Finding the biaxial strain in the (110) plane that gives AlAs (zinc blende) a chosen density

For AlAs (zinc blende), we look for the biaxial strain in the (110) plane that gives a density of 3.914 g/cm³, to within 0.010 g/cm³. Each run is a PBEsol calculation in VASP. The choice is restricted to -4.5, -3, -1.5 and 0 %, since these are the only settings at which a run can be made.

Starting at 0 %, we find 3.691 g/cm³. So far the value is too low. Physics gives a clear hint here: stretching a crystal usually lowers its density. Following that hint, we move to -1.5 % and obtain 3.766 g/cm³. The last two points, joined by a straight line, reach the target at about -4.5 %. At -4.5 %, the nearest setting, the result is 3.912 g/cm³. This is within the tolerance, and the search ends here after three runs.